Reaching a target density in HfS2 (CdI2 type) by varying the share of Hf replaced by Zr

The task is to find the share of Hf replaced by Zr that brings the density of HfS2 (CdI2 type) to 3.673 g/cm³, within 0.100 g/cm³. Each run is an rVV10 calculation in the unnamed code. Runs are available only at 0, 25, 50, 75 and 100 %.

The starting point is 25 %. There the value is 5.357 g/cm³. The value lies above the target. One point does not fix the direction. So we try 75 % next, which gives 4.266 g/cm³.

The value moved toward the target but did not reach it. We continue to 100 %, which gives 3.726 g/cm³. At 100 % the result is 3.726 g/cm³, close enough to 3.673 g/cm³. We stop here, after three runs.